This section concerns the biaxial strain in the (001) plane needed for the density of CdGeP2 (I-42d) to reach 4.491 g/cm³, within a tolerance of 0.009 g/cm³. I ran r2SCAN calculations in VASP 6.6.1 at successive settings. Calculations can be carried out only at the following settings: 0, +1.5, +3 and +4.5 %.

I started the search at 0 %, which gave 4.564 g/cm³. Given that stretching a crystal usually lowers its density, and that the value so far was too high, the appropriate next setting was +1.5 %. At this setting I found 4.510 g/cm³. The last step moved in the right direction but not far enough, so I went on to +4.5 %, which gave 4.425 g/cm³. With the target enclosed by the runs at +1.5 % and +4.5 %, the next calculation used +3 % and yielded 4.463 g/cm³. No available setting reached the target. The neighbouring settings +1.5 % and +3 % gave results on either side of 4.491 g/cm³, but neither fell within the tolerance. The closer of the two was +1.5 %, with 4.510 g/cm³, and a linear interpolation between them places the target at about +2.1 %.

The runs discussed so far are summarised below, in the order in which I made them.

| strain (%) | density (g/cm³) |
|---|---|
| 0 | 4.564 |
| 1.5 | 4.510 |
| 4.5 | 4.425 |
| 3 | 4.463 |